We look for the biaxial strain in the (11-20) plane at which NbN (NiAs type) has a volume per atom of 10.294 Å³, within 0.010 Å³, and run LDA calculations in GPAW to find it. The data set contains runs at -0.5, 0, +0.5 and +1 % only.

Starting at 0 %, the calculation gives 10.150 Å³.

The current value is too low, and stretching a crystal usually gives it more volume. The search therefore continues with +1 %, where it finds 10.289 Å³.

That matches the target of 10.294 Å³ within the tolerance, and the search ends after two runs.